# Finding a crystal with a wanted maximum gap near the Fermi level among point defects in crystals that contain gallium

Sought: a crystal among 10 point defects in crystals that contain gallium with a maximum gap near the Fermi level of 2.237 eV, to within 0.080 eV. Calculations use PBEsol in VASP 6.6.1, one candidate after another.

The following values of distance to the site's neighbours for the candidates come from earlier calculations.

```json
[
  {"candidate": "ScGa2InN4", "crystal structure": "Pm", "defect": "S-doped, cell of 32 atoms", "mean distance to neighbours (Å)": 2.438},
  {"candidate": "AlGa3P4", "crystal structure": "P-4m2", "defect": "16.7% Zn", "mean distance to neighbours (Å)": 2.335},
  {"candidate": "AlGaO3", "crystal structure": "R32", "defect": "N-doped, cell of 40 atoms", "mean distance to neighbours (Å)": 1.978},
  {"candidate": "Ga3AlN4", "crystal structure": "P-43m", "defect": "Mg-doped, cell of 32 atoms", "mean distance to neighbours (Å)": 2.040},
  {"candidate": "Sc2Ga2InN5", "crystal structure": "R3m", "defect": "Sn-doped, cell of 40 atoms", "mean distance to neighbours (Å)": 2.198},
  {"candidate": "GaIn3O6", "crystal structure": "R3", "defect": "Zr-doped, cell of 40 atoms", "mean distance to neighbours (Å)": 2.126},
  {"candidate": "Al2GaB2N5", "crystal structure": "Cm", "defect": "25% Mg", "mean distance to neighbours (Å)": 2.000},
  {"candidate": "GaAlP2", "crystal structure": "R3m", "defect": "Sn-doped, +4.5% biaxial strain in the (0001) plane, cell of 28 atoms", "mean distance to neighbours (Å)": 2.625},
  {"candidate": "NaGaSi2O6", "crystal structure": "C2/c", "defect": "Cd-doped, cell of 40 atoms", "mean distance to neighbours (Å)": 2.215},
  {"candidate": "AlGa2P3", "crystal structure": "P3m1", "defect": "Ge-doped, cell of 24 atoms", "mean distance to neighbours (Å)": 2.395}
]
```

Within point defects in crystals that contain gallium, distance to the site's neighbours and maximum gap near the Fermi level mostly move in opposite directions in earlier results, with a larger distance to the site's neighbours giving a smaller maximum gap near the Fermi level. This guides which candidate comes next.

1. First up is N-doped AlGaO3, with a result of 2.785 eV.
2. That lies above the target. Choosing a larger distance to the site's neighbours leads to Zr-doped GaIn3O6, at 2.126 Å, which gives 1.460 eV.
3. A straight line through the last two results puts the target at a distance to the site's neighbours of about 2.039 Å. Of those left, Mg-doped Ga3AlN4 comes nearest (2.040 Å), and it gives 2.212 eV.

It is therefore the crystal that was sought, and no further candidates need checking.